**Matching a wanted minimum direct gap for Si3N4 (P31c) by adjusting the biaxial strain in the (0001) plane**

Question: at which biaxial strain in the (0001) plane does the minimum direct gap of Si3N4 (P31c) reach 4.30 eV, within 0.03 eV? We answer it with calculations using PBE in VASP. The available settings are -1, 0, +1 and +2 %. There are no runs at any other setting.

At −1 %, the result is 4.91 eV. We started at one end of the settings and landed too high. So the search continues on the only side left, with +1 %, giving 4.52 eV.

On a straight line through the last two results, the target sits at about +2.1 %. At +2 %, the nearest setting, we get 4.32 eV. That meets the target of 4.30 eV within the tolerance, which ends the search.